**Finding the strain along [11-20] under uniaxial stress that gives Si2Ge5C (P3m1) a chosen density**

At which strain along [11-20] under uniaxial stress does the density of Si2Ge5C (P3m1) reach 4.79 g/cm³, within 0.01 g/cm³? This is answered by calculations with LDA in CP2K. The possible settings for a run are limited to -3, -1.5, 0, +1.5 and +3 %, so the answer has to be found among these values.

A first calculation at 0 % returns 4.82 g/cm³.

The value so far is too high. Since stretching a crystal usually lowers its density, the next run moves to +3 %, which gives 4.74 g/cm³.

The last two runs, joined by a straight line, point to roughly +1.1 %. The closest setting that can be used is +1.5 %, and it yields 4.78 g/cm³.

This value satisfies the tolerance, so the protocol stops at this point.